I need the pressure at which ZnS (zinc blende) has a density of 4.49 g/cm³, with a tolerance of 0.01 g/cm³. To find it I ran PET-OMAD-S+D3(BJ) calculations in UPET 0.3.1 at several settings. I can run the calculation at 0, 1.5, 3 and 4.5 GPa and at no other setting.

Starting point: 0 GPa, with a result of 4.33 g/cm³.

The value so far is too low. Since pressure raises the density, I moved to 3 GPa, which gave 4.48 g/cm³.

The result is within tolerance of the target, so no further runs are needed. Total: two runs.